This search fixes the share of S replaced by Se for which Cu2HgSiS4 (I-42m) reaches a volume per atom of 18.9 Å³, give or take 0.2 Å³. Calculations: PBEsol, the unnamed code. The setup allows runs at 0, 25, 50, 75 and 100 % and at no other settings.

We begin with 25 %, which yields 19.5 Å³. That is too high, and one run does not show which way to go. A second run at 75 % gives 21.2 Å³. We fit a straight line to the last two runs, which hits the target near 7 %. The run at 0 %, closest to that, gives 18.8 Å³. The value is close enough to 18.9 Å³, so the search closes after three runs.